## Biaxial strain in the (111) plane as a means to set the mean nearest-neighbour distance of TaC (rock salt)

The question is at which biaxial strain in the (111) plane the mean nearest-neighbour distance of TaC (rock salt) reaches 2.2039 Å, within 0.0020 Å. Calculations with PBEsol in ABINIT answer it. The calculations cover only the settings -3.6, -2.4, -1.2 and 0 %.

Starting at 0 %, the value is 2.2197 Å. So far the value is too high. It is known that stretching a crystal usually moves its atoms apart. The search therefore moves to -2.4 %, which gives 2.1977 Å.

A straight line through the last two points crosses the target at about -1.7 %. The run at -1.2 %, the nearest setting, gives 2.2084 Å. Neither -2.4 % nor -1.2 % reaches 2.2039 Å within the tolerance, though the target lies between their results. These two settings are neighbours, so no setting fits. Of the two, -1.2 % is closer, with 2.2084 Å. A straight line through both results meets the target near -1.7 %.